Calculations with r2SCAN in VASP were used to determine at which pressure the lattice parameter c of HfTaGeO6 (Imm2) came to 10.41 Å, within 0.01 Å. Only the settings 0, 5, 10 and 15 GPa were available for the runs.

A first run was made at 0 GPa and gave 10.49 Å. The result up to this point had been too high. As pressure usually shortens the lattice parameters, 10 GPa lay on the side that should correct this, and it gave 10.33 Å. A linear estimate from the last two runs put the target at about 5.0 GPa, so the next run was made at the nearest available setting, 5 GPa. It gave 10.41 Å. This was within the tolerance, and the search ended there.

All runs described above are listed below in the order in which they were carried out.

```
pressure (GPa)  c (Å)
0               10.49
10              10.33
5               10.41
```